## Search for the strain along [1-100] under uniaxial stress at which TaSe2 (R-3m) reaches a target Fermi velocity

Which strain along [1-100] under uniaxial stress gives TaSe2 (R-3m) a Fermi velocity of 4.903 ×10⁵ m/s, within 0.009 ×10⁵ m/s? This is determined with MS1 in VASP. The structures used here were relaxed with r2SCAN+D3(BJ) in advance. Calculations can be run at 0, +0.8, +1.6 and +2.4 % only.

First run at +2.4 %: 4.883 ×10⁵ m/s. Because the first run, at the end of the range, already came out too low, the search moves to the remaining side and continues with +0.8 %: 4.969 ×10⁵ m/s. The target lies between the results at +0.8 % and +2.4 %, so +1.6 % is next. It gives 4.905 ×10⁵ m/s. This is within the tolerance. The search is complete after three runs. By interpolation, exactly 4.903 ×10⁵ m/s corresponds to about +1.673 %.